This search goes through 12 crystals with the half-Heusler structure that contain silicon to find a shear modulus of 10.22 GPa, within 1.00 GPa. We calculate the shear modulus with SevenNet-l3i5 in SevenNet for one crystal at a time. We know the formation energy of each candidate from earlier calculations, and the table shows these values.

| candidate | formation energy (eV/atom) |
|---|---|
| VNiSi | −0.360 |
| PtIrSi | −0.641 |
| VCoSi | −0.428 |
| TaCoSi | −0.471 |
| HfRuSi | −0.461 |
| NbCoSi | −0.497 |
| NiRuSi | −0.015 |
| CoPtSi | −0.552 |
| HfCoSi | −0.700 |
| PdPtSi | −0.725 |
| TiNiSi | −0.791 |
| TiCoSi | −0.726 |

Among crystals with the half-Heusler structure that contain silicon, a higher formation energy mostly goes with a lower shear modulus, as earlier results show. The search uses this to choose its candidates. The first candidate, PdPtSi, gives 36.58 GPa. A higher formation energy should bring the value down, so we try VCoSi (−0.428 eV/atom) and find 41.05 GPa. Against the rule of thumb, VCoSi takes us further from the target. The formation energy does not decide the outcome alone. Since the value is too high, we choose NiRuSi, with a higher formation energy of −0.015 eV/atom. The calculation gives 10.84 GPa. The crystal thus fulfils the condition, and the search ends after three runs.